The goal is a mean nearest-neighbour distance of 1.7916 Å for Si3N4 (Fd-3m), within 0.0010 Å. We vary the biaxial strain in the (001) plane and calculate with PBEsol in the unnamed plane-wave code. Calculations are available only at -1.5, -0.75, 0, +0.75 and +1.5 %.

We start at 0 %. This gives 1.8060 Å. The current result is too high. It is known that stretching a crystal usually moves its atoms apart. The search therefore moves to -1.5 %, which gives 1.7909 Å. This value is close enough to 1.7916 Å. The search is complete after two runs.